**Finding a crystal with a target minimum direct gap among crystals of space group C2/m**

We have 10 crystals of space group C2/m and want one with a minimum direct gap of 4.070 eV, give or take 0.100 eV. Each candidate gets its own HSE06 calculation in VASP 6.6.1. A prior relaxation with r2SCAN fixes the crystal structures used here. The mean atomic mass of every candidate is already known, as the table below lists.

```
candidate,mean atomic mass (u)
Ge5Se3S2,66
TiPtSn2Se8,93
YCu3Bi2O6,66
Li2ScAsS4,33
NbCuSe3,79
Cd2As2O7,44
Pb5Se3S2,134
ZrRuN2,55
ZrHf2TiO8,52
HfTi2SiO8,36
```

In earlier results for crystals of space group C2/m, candidates whose mean atomic mass is higher mostly have a minimum direct gap that is smaller. This guides which one the search tries.

We begin with YCu3Bi2O6, which gives 2.837 eV.

Since the value lies below the target, we choose Cd2As2O7 for its lower mean atomic mass, 44 u. Its result is 4.057 eV.

With that, the search finds its crystal and ends.